I looked for the share of Ga replaced by B that brings the lattice parameter a of AlGa2In2Sb5 (C222_1) to 6.11 Å, within 0.02 Å, using PBEsol in VASP and trying one setting after another. Runs are possible only at 0, 25, 50, 75 and 100 %, so that is the set of settings to choose from.

At 25 %, the first calculation came out at 6.20 Å. Since the result was too high and one point alone gives no direction, I added a run at 50 %, which came out at 6.11 Å. Since this lies within the tolerance, the search was complete after two runs.